The question is at which biaxial strain in the (001) plane the minimum direct gap of Na2WO4 (spinel) comes to 4.804 eV to within 0.007 eV. It is answered by calculations with PBE in Quantum ESPRESSO. Calculations can be carried out at the following settings only: 0, +0.8, +1.6 and +2.4 %.

Run 1, at +0.8 %, gives 4.906 eV. Above target, direction unknown. Second run at 0 %: 4.952 eV. On a linear estimate the target lies at about +2.57 %. Of the settings available, +2.4 % is nearest. It gives 4.803 eV. The value is within the tolerance, which ends the search after three runs.